Among 13 films with (110) faces, the aim is an ionisation energy of 4.94 eV (tolerance 0.20 eV). Candidates are calculated one by one using r2SCAN in GPAW. The candidates and their band gap, as obtained in earlier calculations, are:

| candidate | crystal structure | film | band gap (eV) |
|---|---|---|---|
| SrSe(110) | rock salt | 6.6 Å | 1.558 |
| CdGeP2(110) | I-42d | 8.1 Å | 1.107 |
| NaI(110) | rock salt | 4.5 Å | 4.187 |
| AgInTe2(110) | I-42d | 4.5 Å | 1.985 |
| InAgS2(110) | I-42d | 8.4 Å | 1.583 |
| Li3ICl2(110) | I4/mmm | 11.0 Å | 5.552 |
| ZrCoSb(110) | half-Heusler | 4.3 Å | 0.263 |
| NaLiSiH6(110) | F-43m | 5.0 Å | 2.744 |
| Rb2SiF6(110) | Fm-3m | 8.9 Å | 7.609 |
| SnS2(110) | I-42d | 9.7 Å | 1.958 |
| GaCuSe2(110) | I-42d | 5.9 Å | 0.897 |
| AlP(110) | zinc blende | 3.9 Å | 2.664 |
| TiO2(110) | rutile | 6.5 Å | 2.843 |

Earlier results for films with (110) faces show that a larger band gap mostly goes with a higher ionisation energy, which guides the choice of candidates. For AlP(110), the first candidate, the ionisation energy comes out as 6.29 eV. Since the value lies above the target, we choose ZrCoSb(110), a crystal with a smaller band gap (0.263 eV). It returns 3.89 eV. A linear estimate from the last two results places the target near a band gap of 1.313 eV. The closest remaining candidate, CdGeP2(110) at 1.107 eV, yields 5.57 eV. The last two results, joined by a straight line, point to a band gap of roughly 0.791 eV. GaCuSe2(110), with 0.897 eV, is nearest among those left and returns 5.51 eV. Within the candidate set, the search yields no hit. The expected band gap of the wanted crystal, inferred from the results and the guiding rule, lies between 0.263 eV and 0.897 eV. No untried candidate falls in this range. The closest computed value is 5.51 eV, for GaCuSe2(110).